The task is to find, among 10 crystals that contain antimony, a crystal with a density of 9.080 g/cm³, give or take 0.100 g/cm³. Calculations with MS1, carried out in VASP 6.6.1, are made for one candidate after another. We already have the mean atomic mass for all candidates, and it is listed below.

```
candidate,structure,mean atomic mass (u)
Ga3SbAs2,I-4m2,80.13
BaSrSb2O6,Cm,56.45
In6SbAs3P2,P3m1,91.45
BiSbSeO2,Cmmm,88.34
Be2SiSnSb2As2,P1,69.77
BaCuSb,P6_3/mmc,107.55
CoSb,P6/mmm,90.35
Ga6SbAs3P2,P3m1,68.90
Be2SiSnSb4,I-4,81.48
Al6SbAs3P2,P3m1,47.53
```

The choice of candidates is guided by what earlier results show for crystals that contain antimony, namely that those with a higher mean atomic mass mostly have a higher density.

Taking BaSrSb2O6 first, we obtain 6.241 g/cm³. Since the value lies below the target, we turn to a crystal with a higher mean atomic mass, namely CoSb with 90.35 u, and obtain 9.047 g/cm³. With that, the search is over, since this crystal matches the target within the tolerance after two runs.